The target was a density of 4.4 g/cm³, with a tolerance of 0.2 g/cm³, and the candidates were 16 crystals of space group C2/m that contain sulfur. Each run used r2SCAN in VASP 6.6.1 and covered a single candidate. The table below listed the candidates with their mean atomic mass, which was known before the search began.

```
candidate	mean atomic mass (u)
GaInS3	56
Ta2S5	75
Hg2Pb3S5	118
Sn6Te2SeS3	95
Ge6Te2Se3S	80
Ca6Si2SO	34
La2TeSO2	78
Pb2SeS	131
Mg3Zn2Pb3S8	68
Pt2WSnS8	79
Ag4TeSe2S3	81
Li2YScS4	34
Sn8Se5S3	90
Pb4Te2SeS	149
Cd8Se5S3	87
Sn4SeS3	81
```

For crystals of space group C2/m that contain sulfur, earlier results indicated that a higher mean atomic mass mostly went with a higher density. We used this to choose among the candidates.

The search started with Sn8Se5S3. Its density was 5.7 g/cm³. Being too high, the result led to the choice of Mg3Zn2Pb3S8, a crystal with a lower mean atomic mass of 68 u, which yielded 5.4 g/cm³. The last value exceeded the target, so GaInS3, with its lower mean atomic mass of 56 u, was calculated next, giving 4.3 g/cm³. With the value inside the tolerance around the target of 4.4 g/cm³, this crystal was the answer, found after three runs.